# Finding the strain along [1-100] under uniaxial stress that gives ZrHfS4 (P-3m1) the density I want

Which strain along [1-100] under uniaxial stress brings the density of ZrHfS4 (P-3m1) to 5.16 g/cm³, within 0.01 g/cm³, can be answered with PBE+D3(BJ) calculations in GPAW, and that is what was done here. The calculations can only be done at -2.4, -1.6, -0.8 and 0 %, not at values in between.

The first run, at −1.6 %, gives 5.14 g/cm³.

Because stretching a crystal usually lowers its density, a result that is too low points toward −2.4 %. Running that setting gives 5.17 g/cm³.

That falls within the tolerance, so no further runs are needed.

Interpolated from the runs, exactly 5.16 g/cm³ corresponds to around −2.133 %.